**MoP (WC type): setting the elastic constant C11 by changing the pressure**

The target is an elastic constant C11 of 399 GPa for MoP (WC type), with a tolerance of 2 GPa. The pressure is varied, and each setting is calculated with PBEsol in VASP 6.6.1. Only the values 0, 2, 4, 6 and 8 GPa can be sampled in the calculations.

The first run, at 0 GPa, gives 367 GPa.
Run one used the outermost setting, and the value came out too low. The remaining settings are all on one side. The search moved to 4 GPa. This run gave 388 GPa.
A straight line through the last two runs reaches the target at about 6.1 GPa. The nearest available setting is 6 GPa, which gives 399 GPa.
This value is close enough to the target. The search is complete after three runs.